Matching a target Debye temperature within a set of crystals that contain zinc

Goal: a Debye temperature of 358.6 K, within 10.0 K. Candidates: 9 crystals that contain zinc. Method: MACE-MPA-0 in MACE, one candidate per run. Each candidate's volume per atom has been calculated before. The values are listed below.

```
candidate              volume per atom (Å³)
ZnAlPd (half-Heusler)                  17.5
ZrZn2Al (P4/mmm)                       16.8
ZnGeP2 (P-4m2)                         20.6
K4ZnCd3O6 (P1)                         18.4
Zn3CdO4 (R3m)                          13.5
ZnCuRh4O8 (F-43m)                      11.5
Mg3ZnO4 (Cmmm)                          9.8
MgZn6O7 (C2/m)                         10.1
ZnNi3 (Cu3Au type)                     11.5
```

In crystals that contain zinc, volume per atom and Debye temperature mostly move in opposite directions: a larger volume per atom goes with a lower Debye temperature. Earlier results show this, and we use it here.

1. We start with MgZn6O7. The result is 517.2 K.
2. Above the target. Next candidate: ZnCuRh4O8, with a larger volume per atom of 11.5 Å³. Result: 362.2 K.

So the search ends with this crystal, close enough to 358.6 K.